The question is at which biaxial strain in the (110) plane the mean nearest-neighbour distance of Na2Ti2Sb2O (I4/mmm) reaches 2.6190 Å, within 0.0030 Å. I answered it with MACE-MPA-0 calculations in MACE. For this one, runs can be done at 0, +1.2, +2.4 and +3.6 % and nowhere in between.

Starting at 0 %, the run gives 2.5721 Å. The value so far is too low. Since stretching a crystal usually moves its atoms apart, the next setting to try is +2.4 %, and that gives 2.6190 Å. The result is within the tolerance around the target, which ends the search after two runs.